Calculations with PBEsol, carried out in GPAW 26.7.0, are used to find the share of Ru replaced by Ir that brings the volume per atom of RuSe2 (Pa-3) to 17.242 Å³, within 0.040 Å³. Calculations are available only at the following settings: 0, 25, 50, 75 and 100 %.

The search begins at 75 %, with a result of 17.825 Å³.

This is too high. A single run does not show which way to go, so a second run is made at 100 %. It gives 18.073 Å³.

On a straight line through the previous two results the target falls at about 16 %. Running at 25 %, the nearest setting, gives 17.359 Å³.

Moving further in the same direction, to 0 %, gives 17.262 Å³.

Here the result is close enough to 17.242 Å³ to fall within the tolerance, which ends the search.